The task is to find, among 10 crystals that contain niobium, a crystal whose formation energy is −2.94 eV/atom to within 0.09 eV/atom. Each candidate is calculated separately using Quantum ESPRESSO 7.5 with PBE.

Before choosing, I collected the mean nearest-neighbour distance of each candidate from earlier calculations, as shown in the following table.

```
candidate  structure  mean nearest-neighbour distance (Å)
TiTaNbN3        P3m1                                2.164
KNb2CuO6         R32                                2.074
NbPb2BiO6     P4/mmm                                2.251
LuNbO4         P-4m2                                2.058
Sr2NbRuO6       I4/m                                2.131
TaNbAg2O6       P4/m                                2.116
NbAl6Mo        P-6m2                                2.776
TaNbTe8         P422                                2.904
Ba2NbInO6     P4/mmm                                2.200
NbReB           Fmmm                                2.389
```

I used a trend from earlier results for crystals that contain niobium. Those with a larger mean nearest-neighbour distance mostly also have a higher formation energy.

The first calculation, for KNb2CuO6, gives −2.13 eV/atom.

Since the result is too high, I moved to LuNbO4, whose mean nearest-neighbour distance is smaller at 2.058 Å. The result is −3.00 eV/atom.

This crystal meets the target of −2.94 eV/atom, and I stopped the search here.